Target: a mean nearest-neighbour distance of 2.4154 Å, within 0.0300 Å, among 12 crystals of space group Pm. Candidates are computed one by one using PBE in VASP 6.6.1. Candidates and their mean atomic mass, known beforehand:

```
candidate      mean atomic mass (u)
Mg3Zn2CdTe6                   90.14
TaW5N6                        98.68
Al3GaP2N2                     30.08
TiNb2WO8                      45.46
CoNi3Pt4Si8                   77.50
HfTi3Si3Ge                    59.87
Si4Sn3C                       60.06
Co2PtIrSi4                    77.19
Si3Pb3N8                      58.42
Pb4Te2SeS                    149.38
CdHg3Sb4S8Cl4                 79.97
Zn3Hg2TeSe2S2                 94.70
```

Earlier results for crystals of space group Pm show that those with a higher mean atomic mass mostly have a larger mean nearest-neighbour distance, which guides the choice.

First up is Co2PtIrSi4: 2.3123 Å.

Below the target, hence Mg3Zn2CdTe6 next, whose mean atomic mass of 90.14 u is higher. Result: 2.7489 Å.

By a straight line through the last two results, the target lies at a mean atomic mass of about 80.25 u. The closest remaining crystal, CdHg3Sb4S8Cl4 (79.97 u), gives 2.5467 Å.

A straight line through the last two results puts the target at a mean atomic mass of about 73.37 u. Closest among those left is CoNi3Pt4Si8 (77.50 u), which gives 2.3441 Å.

No untried candidate has a mean atomic mass between 77.50 u and 79.97 u, the range indicated by the results and the search rule. The search therefore ends after four runs without a match, with CoNi3Pt4Si8 closest at 2.3441 Å.